A search through films that contain palladium for a wanted value of surface energy

Problem: among 11 films that contain palladium, find one with a surface energy within 0.06 J/m² of 0.35 J/m². Method: PET-OMat-S, in UPET, calculating one candidate after another. The table below lists the mean nearest-neighbour distance for each candidate, taken from earlier calculations.

| candidate | crystal structure | film | mean nearest-neighbour distance (Å) |
|---|---|---|---|
| PdPtSn8(100) | C222 | 6.5 Å | 2.773 |
| Ni5Pd(100) | C2/m | 18.6 Å | 2.483 |
| Li2AlPd(110) | F-43m | 4.3 Å | 2.531 |
| NiPd2IrSi2(11-20) | P3m1 | 4.0 Å | 2.312 |
| CaPd2As2(100) | I4/mmm | 8.6 Å | 2.610 |
| PdTeSe(010) | C2/m | 7.9 Å | 2.543 |
| PdPtSi2(010) | Pmc2_1 | 6.1 Å | 2.379 |
| TiPdGe(10-10) | P-62m | 3.8 Å | 2.572 |
| PdSi(001) | Pnma | 9.2 Å | 2.440 |
| SrPdPtAs2(110) | P4/nmm | 4.4 Å | 2.613 |
| V2FePd(110) | P4/mmm | 7.6 Å | 2.445 |

We can be guided by a trend seen before in films that contain palladium: those with a larger mean nearest-neighbour distance mostly have a lower surface energy.

The first candidate is PdTeSe(010), and its surface energy comes out as 0.64 J/m².

This is too high, so we turn to a crystal with a larger mean nearest-neighbour distance: CaPd2As2(100), with 2.610 Å. It gives 0.66 J/m².

Contrary to the rule of thumb, CaPd2As2(100) takes us further from the target. Other factors besides the mean nearest-neighbour distance must play a role, and we carry on. Since the value is too high, we look for a larger mean nearest-neighbour distance. SrPdPtAs2(110), at 2.613 Å, gives 0.56 J/m².

The result is above the target. The next candidate should have a larger mean nearest-neighbour distance, so we take PdPtSn8(100) (2.773 Å) and obtain 0.39 J/m².

We have found the crystal we were looking for, which ends the search.